Crystals of space group P3m1 that contain tellurium: screening by transverse speed of sound

Which of 11 crystals of space group P3m1 that contain tellurium has a transverse speed of sound of 1.513 km/s, within 0.030 km/s? Candidates are calculated one at a time with PET-OMAD-S in UPET 0.3.1. Mean nearest-neighbour distances for each candidate, from earlier calculations:

| candidate | mean nearest-neighbour distance (Å) |
|---|---|
| MgZnHgTe3 | 2.72 |
| Zn5CdTe3S3 | 2.44 |
| Mg4TeSe2S | 2.55 |
| CdHgTeSe | 2.69 |
| CaMgTe2 | 2.85 |
| Cd2HgTeS2 | 2.57 |
| Zn2Cd2TeS3 | 2.44 |
| MgZn2Te3 | 2.66 |
| Mg2TeS | 2.53 |
| Hg2TeS | 2.61 |
| GeSn2Te2Se | 2.94 |

Previous data on crystals of space group P3m1 that contain tellurium link a larger mean nearest-neighbour distance to a lower transverse speed of sound in most cases, and that steers which candidate comes next.

1. For MgZn2Te3, the first candidate, the calculated transverse speed of sound is 1.892 km/s.
2. The result lies above the target, so the search moves to a larger mean nearest-neighbour distance. CaMgTe2, at 2.85 Å, gives 1.174 km/s.
3. A linear estimate from the last two results places the target near a mean nearest-neighbour distance of 2.76 Å. The closest remaining candidate is MgZnHgTe3 (2.72 Å), which gives 1.504 km/s.

This is the crystal we were looking for, so the search stops here.